# Adjusting the biaxial strain in the (100) plane until Si2GeO6 (C222) has the wanted mean nearest-neighbour distance

I search for the biaxial strain in the (100) plane that gives Si2GeO6 (C222) a mean nearest-neighbour distance of 1.6329 Å, within 0.0008 Å. The runs use PBEsol in GPAW 26.7.0. I can run the calculations at -3, -1.5, 0, +1.5 and +3 % and at no other settings.

My first run is at +1.5 %. It gives 1.6441 Å.

The value so far is too high. Since stretching a crystal usually moves its atoms apart, I move to 0 %, which gives 1.6400 Å.

Drawing a straight line through the last two results, I expect the target near -2.6 %. I run the nearest available setting, -3 %, and get 1.6333 Å.

This meets the target 1.6329 Å within the tolerance, so no further runs are needed.

The table below lists all the runs I describe above, in the order I ran them.

| strain (%) | mean nearest-neighbour distance (Å) |
|---|---|
| 1.5 | 1.6441 |
| 0 | 1.6400 |
| -3 | 1.6333 |